## Finding a target net spin moment per atom within films that contain iron

Using PBEsol in GPAW, I calculate the net spin moment per atom of 10 films that contain iron one at a time until one gives 0.66 μB within 0.07 μB.

The table gives the density of states near the Fermi level of each candidate, taken from earlier calculations.

| candidate | crystal structure | film | DOS within 0.2 eV of the Fermi level (states/eV per atom) |
|---|---|---|---|
| TaFe2MoSi4(001) | – | 9 Å, Ta at the surface | 0.7 |
| MnFe3(110) | P4/mmm | 7.8 Å | 1.2 |
| FeNiB2(010) | P2_1/m | 4.5 Å | 0.5 |
| Zn2FeO3(110) | – | 9 Å, Fe at the surface | 0.4 |
| KMnFeAs2(110) | Cmme | 4.9 Å | 0.7 |
| FeNiF4(010) | Cmmm | 13.4 Å | 0.8 |
| Fe3Ni2(001) | Immm | 19.7 Å | 1.0 |
| FeCo(100) | Cmmm | 6.9 Å | 1.0 |
| FeCo2Si(110) | Heusler | 7.8 Å | 0.6 |
| MnFe2(10-10) | P-3m1 | 6.8 Å | 1.2 |

Among films that contain iron, those with a higher density of states near the Fermi level have mostly shown a larger net spin moment per atom in earlier results. I relied on this when selecting candidates. FeCo(100) comes first, and its net spin moment per atom is 2.26 μB. That is too high, so I take a crystal with a lower density of states near the Fermi level next: Zn2FeO3(110), with 0.4 states/eV per atom. It gives 0.67 μB. This is the crystal I was looking for.